A screen of crystals that contain bismuth for a chosen effective hole mass

Target: an effective hole mass of 0.928 mₑ, within 0.030 mₑ, from a pool of 10 crystals that contain bismuth. Each run covers one candidate, using LDA in GPAW.

Below, each candidate is listed with its band gap from earlier calculations.

| candidate | structure | band gap (eV) |
|---|---|---|
| Ba2Mg4BiAs3 | Cm | 0.570 |
| RbBiS2 | R-3m | 1.264 |
| LiBiSe2 | R-3m | 0.799 |
| Ba2Mg4Bi3As | Cm | 0.552 |
| Li9BiSb2 | Immm | 0.641 |
| MgTiBi2O6 | R-3 | 2.502 |
| BiAsTeSe2 | R3m | 0.297 |
| Cs2AgBiF6 | Fm-3m | 2.348 |
| BiTeF | P6_3mc | 0.746 |
| Cs2NaBiF6 | Fm-3m | 4.848 |

Earlier results for crystals that contain bismuth show that those with a larger band gap mostly have a larger effective hole mass. This guides the choice of candidates.

The first candidate is Cs2AgBiF6, with an effective hole mass of 0.725 mₑ.

With the result too low, we turn to MgTiBi2O6, which has a larger band gap (2.502 eV). Result: 0.940 mₑ.

MgTiBi2O6 meets the target with 0.940 mₑ, after two runs.